The task is to find the biaxial strain in the (100) plane at which W3N8 (Cmmm) has an in-plane stress of -5.1 GPa, to within 0.5 GPa. The calculations use PBE in VASP 6.6.1. The runs were limited to -1, -0.5, +0.5 and +1 %, and any answer has to be chosen from among these settings.

The search starts at +1 %, and the value there is 4.6 GPa. The value so far is too high. Since more stretching needs more tensile stress, the next setting to try is -0.5 %, which gives -2.4 GPa.

A linear estimate from the last two results puts the target near -1.08 %. We run the closest available setting, -1 %, and obtain -5.0 GPa. This meets the target within the tolerance, and the search stops after three runs.